The aim here is to find the biaxial strain in the (001) plane that gives ScAlGaInO6 (Cm) a mean nearest-neighbour distance of 1.8769 Å, within 0.0008 Å. I ran the calculations with MACE-MPA-0 in MACE. The settings are limited to -1.2, 0, +1.2 and +2.4 %, so any run has to use one of them.

I started at +1.2 %, which gave 1.8868 Å. The current value is too high. Stretching a crystal usually moves its atoms apart, so I chose 0 % as the next setting. It gave 1.8816 Å. A straight line through the last two runs reaches the target at about -1.1 %. The nearest setting available is -1.2 %, and it gave 1.8769 Å. Since this lies within the tolerance, no further runs were needed. The search took three runs in total.